## Solution sheet: share of Ir replaced by Rh and the Drude plasma energy of AlIr (CsCl type)

Task: find the share of Ir replaced by Rh at which AlIr (CsCl type) has a Drude plasma energy of 4.747 eV, within 0.030 eV. The runs use PBE in VASP 6.6.1. We can run the calculation at 0, 33.3, 66.7 and 100 % only.

The first run is at 66.7 %. It gives 4.689 eV.

The result is too low. To find which way to go, the next run is at 33.3 %. It gives 4.545 eV.

That step went the wrong way. A run at 100 %, on the other side, gives 4.836 eV.

No setting meets the target. The settings 66.7 % and 100 % are neighbours, and 4.747 eV lies between their results. Neither is close enough. The nearest is 66.7 %, which gives 4.689 eV. Linear interpolation puts the target at about 80 %.

The runs are collected in the following table, in the order they were made.

| share replaced (%) | Drude plasma energy (eV) |
|---|---|
| 66.7 | 4.689 |
| 33.3 | 4.545 |
| 100 | 4.836 |